# Step by step: choosing the biaxial strain in the (001) plane for a wanted maximum zone-centre phonon frequency without LO shift in CsPbCl3 (cubic perovskite)

For CsPbCl3 (cubic perovskite), we looked for the biaxial strain in the (001) plane at which the maximum zone-centre phonon frequency without LO shift was 157.3 cm⁻¹, give or take 3.0 cm⁻¹. We ran PBEsol in GPAW at one setting after another. We could only run calculations at -3, -2, -1 and 0 %, so we limited the search to these settings.

Our first run was at -3 %. It gave 192.4 cm⁻¹.

We had started at one end of the range, and the result there was already too high. Because no setting lay further out on that side, the search could only continue in the other direction. The next run used -1 % and returned 156.3 cm⁻¹.

That result fell within the tolerance of the target, and we ended the search after two runs.